## Finding a target effective electron mass among crystals of space group Cmmm

In this part I wanted to find out which of 11 crystals of space group Cmmm has an effective electron mass of 0.155 mₑ, within 0.020 mₑ. I calculated the effective electron mass for one candidate at a time with PBE in VASP. For each candidate, the band gap is known from earlier calculations, as shown in the following table.

<table>
<tr><th>candidate</th><th>band gap (eV)</th></tr>
<tr><td>Pb2Br2O</td><td>1.117</td></tr>
<tr><td>Ba2SrSn3O9</td><td>0.614</td></tr>
<tr><td>SrCaHf2O6</td><td>3.665</td></tr>
<tr><td>MgZnBr4</td><td>2.164</td></tr>
<tr><td>BaSrZr2O6</td><td>3.152</td></tr>
<tr><td>Ba4Zr5PbO15</td><td>3.232</td></tr>
<tr><td>Ti2Sn3O10</td><td>1.627</td></tr>
<tr><td>Ca3ZrSn2O9</td><td>2.429</td></tr>
<tr><td>La2YAl3O9</td><td>3.241</td></tr>
<tr><td>MgZnSe2</td><td>1.762</td></tr>
<tr><td>La2Al3BiO9</td><td>3.030</td></tr>
</table>

I chose the next candidate based on earlier results for crystals of space group Cmmm, where a larger band gap usually comes with a larger effective electron mass.

The first candidate I calculated was Ba4Zr5PbO15, and its effective electron mass came out as 0.540 mₑ.

This was too high, so I chose a crystal with a smaller band gap next: MgZnSe2, whose band gap is 1.762 eV. It gave 0.157 mₑ.

I took this crystal as the answer, having made two runs.